# Selection of a crystal from crystals that contain sodium by its minimum direct gap

Sought: a crystal among 9 crystals that contain sodium whose minimum direct gap is 2.0 eV, within 0.1 eV. The minimum direct gap is obtained with HSE06@PBE in GPAW 26.7.0, for one candidate at a time. Relaxation of the crystal structures had been carried out with PBEsol in advance.

The following table gives the known mean atomic mass of each candidate.

```
candidate,structure,mean atomic mass (u)
K2NaBiF6,P4/mmm,42
NaAgB2Se4,I422,59
Na4SnO4,P-1,31
NaSbN2,R-3m,43
NaLi2F3,Immm,16
Na2NbSbO6,R-3,36
NaLaAu4O8,I-4,77
BaNa4S2Br2,P4/mmm,50
NaSr2BrO6,Fm-3m,37
```

Earlier results for crystals that contain sodium show that those with a higher mean atomic mass mostly have a smaller minimum direct gap. This was used to guide the choice of candidates.

K2NaBiF6 is calculated first. A minimum direct gap of 4.5 eV is obtained. With the result too high, NaAgB2Se4 is taken next, as its mean atomic mass of 59 u is higher. It gives 2.0 eV. The target 2.0 eV is thereby met, so this crystal was taken as the one looked for.